**Selection of crystals of two elements by band gap**

Which of 12 crystals of two elements has a band gap of 0.59 eV, within 0.08 eV? The band gap is calculated for one candidate at a time with PBE+D3 in VASP. Before these calculations, each structure had been relaxed with PBE. Known values of mean atomic mass for the candidates:

| candidate | mean atomic mass (u) |
|---|---|
| CuBr (zinc blende) | 71.72 |
| InAg (CsCl type) | 111.34 |
| InAg (P4mm) | 111.34 |
| TeSe5 (P1) | 87.08 |
| TeSe2 (C2) | 95.18 |
| Te2Se (C2) | 111.39 |
| InS (Pnnm) | 73.44 |
| InSb (zinc blende) | 118.29 |
| NaTl (Cmmm) | 113.69 |
| ZnAl (R-3m) | 46.18 |
| CaF2 (fluorite) | 26.02 |
| NaS2 (I-42d) | 29.04 |

The choice is guided by earlier results for crystals of two elements. In these, a higher mean atomic mass mostly comes with a smaller band gap. First candidate: InS, with a band gap of 1.48 eV. Too high. TeSe2 is chosen next for its higher mean atomic mass of 95.18 u. The result is 0.60 eV. That is close enough to 0.59 eV. This crystal is the one looked for.